This section determines the biaxial strain in the (0001) plane for which Al3Ga3SbAs5 (P3m1) attains a maximum zone-centre phonon frequency without LO shift of 366.52 cm⁻¹, to within 0.70 cm⁻¹, using PBEsol calculations in the unnamed code. The calculations are possible at the settings -2, -1, 0, +1 and +2 % and at no others.

The initial run is made at -1 % and gives 373.18 cm⁻¹. This is too high, and a single run does not show which way the setting should move, so a second run is made at 0 %. It gives 369.54 cm⁻¹. Drawing a straight line through the last two runs places the target near +0.8 %. The closest setting that can be used is +1 %, and there the result is 366.10 cm⁻¹. This run, at +1 %, reaches the target with 366.10 cm⁻¹, and the search concludes after three runs.

The following table gathers the runs described above and gives them in the order in which they were done.

| strain (%) | max. phonon at Γ, no LO shift (cm⁻¹) |
|---|---|
| -1 | 373.18 |
| 0 | 369.54 |
| 1 | 366.10 |